The question for this entry: at which biaxial strain in the (001) plane does the mean nearest-neighbour distance of AlGaAsP (Pmm2) reach 2.376 Å, within 0.001 Å? We answer it with MS2 calculations in GPAW 26.7.0. Calculations can be done at -3, -2, -1 and 0 %, and at no other setting.

We start at 0 % and get 2.401 Å. The value so far is too high. Since stretching a crystal usually moves its atoms apart, the next setting to try is -1 %, which gives 2.393 Å. The linear estimate from the two latest results is about -3.1 %. At -3 %, the nearest available setting, the result is 2.376 Å. The result lies within the tolerance, and we stop the search at this point.